Which of 9 crystals that contain hafnium has an effective electron mass of 0.186 mₑ, within 0.020 mₑ? The effective electron mass is calculated with PBEsol+U in VASP 6.6.1, one candidate at a time. Structural relaxation preceded these calculations and was carried out with PBEsol.

Previously calculated values of band gap are as follows.

| candidate | structure | band gap (eV) |
|---|---|---|
| SrCaHf2O6 | P4/mmm | 3.6 |
| HfGeO4 | P-4m2 | 1.0 |
| Zr2HfTiS8 | P-42m | 0.7 |
| Sr2HfTiO6 | P4/mbm | 2.5 |
| HfO2 | P4_2/mnm | 3.8 |
| Zr2HfTiSe8 | P-42m | 0.3 |
| Sr2HfTiO6 | Pmm2 | 2.8 |
| Sr2HfTiO6 | P4/mcc | 3.1 |
| Ba2HfPbO6 | P4/mmm | 0.5 |

As a guide, earlier data on crystals that contain hafnium show that the effective electron mass is mostly larger for those whose band gap is larger.

Candidate 1 is Sr2HfTiO6 (Pmm2), and the result is 1.628 mₑ. With the result too high, the search turns to a smaller band gap. Ba2HfPbO6, with 0.5 eV, gives 0.192 mₑ. The search ends here, since this crystal meets the target within the tolerance.